Which of the crystals that contain bismuth has the formation energy we want

You wanted to know which of the 11 crystals that contain bismuth has a formation energy of -2.68 eV/atom, within 0.08 eV/atom. Since the formation energy has to be calculated for one candidate at a time, I ran them one after another with SevenNet-l3i5 in SevenNet 0.13.0.

Earlier calculations give the volume per atom for every candidate, and I have collected these in the following table.

```
candidate             volume per atom (Å³)
KCuBi2O6 (R32)                      14.374
LaAl2BiO6 (P4_2/mcm)                11.062
NiCu2Ag3Bi2 (R3m)                   18.558
PdBi2 (C2/m)                        26.132
GaPb2BiO6 (Fm-3m)                   13.891
KLiBi2O6 (R32)                      14.223
AlBiO4 (P3_221)                     16.355
TiAlBi2O6 (P4/mmm)                  11.634
Sr2AlBiO6 (P4/mmm)                  13.466
CuAuSnBi (P3m1)                     22.831
SrBiClO2 (Cmcm)                     20.999
```

In earlier results for crystals that contain bismuth, the ones with a larger volume per atom mostly have a higher formation energy too, so I picked candidates with that in mind.

My first choice was SrBiClO2, and its formation energy turned out to be -2.03 eV/atom.

That is too high, so next I took a crystal with a smaller volume per atom: NiCu2Ag3Bi2, whose volume per atom is 18.558 Å³. It gave 0.16 eV/atom.

NiCu2Ag3Bi2 did not behave as the rule of thumb suggested and moved the result away from the target. Evidently the volume per atom is not the whole story, and I kept going. Since the result was above the target, I moved to LaAl2BiO6, with a smaller volume per atom of 11.062 Å³, and got -2.68 eV/atom.

This is therefore the crystal the search was meant to find, reached after three runs.